**Selecting from crystals that contain hafnium by shear modulus**

Target: a shear modulus of 53 GPa, within 5 GPa. Candidates: 9 crystals that contain hafnium. Method: PET-OMAD-S in UPET, one candidate per run.

For each candidate, the formation energy is known from earlier calculations. The values are as follows.

| candidate | structure | formation energy (eV/atom) |
|---|---|---|
| ZrHf3CN3 | Pm | -1.650 |
| BaHfPt2 | Amm2 | -0.581 |
| Hf3Sb2S3 | P-62m | -1.025 |
| HfTaCN | P4/mmm | -1.276 |
| Hf2Cu | I4/mmm | -0.157 |
| LiHfGa | P-6m2 | -0.221 |
| HfTaNb2C2 | P3m1 | -0.602 |
| ZrHf3N4 | Pm-3m | -1.946 |
| HfNb2 | P-3m1 | 0.075 |

For crystals that contain hafnium, formation energy and shear modulus mostly move in opposite directions in earlier results. A higher formation energy therefore suggests a lower shear modulus.

The first candidate is ZrHf3N4. Its shear modulus comes out at 154 GPa. Since the value is too high, we try HfTaNb2C2. Its formation energy of -0.602 eV/atom is higher. The result is 72 GPa. A linear estimate from the last two results points to a formation energy near -0.291 eV/atom. The closest remaining candidate is LiHfGa (-0.221 eV/atom). Its result is 50 GPa. This crystal matches the target of 53 GPa. No further candidates are needed.